Screening crystals that contain iron for a target density

Which of 15 crystals that contain iron has a density of 4.17 g/cm³, within 0.20 g/cm³? We calculate the density with PBEsol in SIESTA 5.4.2, one candidate at a time. The mean atomic mass of each candidate is already known and is listed below.

```
candidate,structure,mean atomic mass (u)
Sr2MnFeO6,P4/mmm,38.20
BaFeO3,P6_3/mmc,48.23
MnFeNiPd,P4mm,68.97
MnFe,P4/mmm,55.39
FeS2,Pnnm,39.99
Fe3Ni2Pt,Pmma,80.00
Ti3FeS6,R-3,39.18
ZrInFeCo,F-43m,80.21
Fe3SnC,Pm-3m,59.65
FeCO3,R-3c,23.17
FeNi,P4/mmm,57.27
Mg2FeH6,Fm-3m,12.28
LaFe2Si2,I4/mmm,61.35
Fe2NiCu2,Immm,59.50
FeCo2Pd,P2/m,70.03
```

The choice is guided by earlier results for crystals that contain iron, in which a higher mean atomic mass mostly goes with a higher density.

1. The first candidate is FeCo2Pd, and its density comes out as 9.81 g/cm³.
2. Since the result is above the target, the next candidate should have a lower mean atomic mass. We choose Sr2MnFeO6 (38.20 u), which gives 5.81 g/cm³.
3. From a straight line through the two most recent results, the target corresponds to a mean atomic mass of about 25.15 u. The closest remaining crystal is FeCO3 (23.17 u), with a result of 4.11 g/cm³.

This crystal therefore meets the target of 4.17 g/cm³, and the search is complete.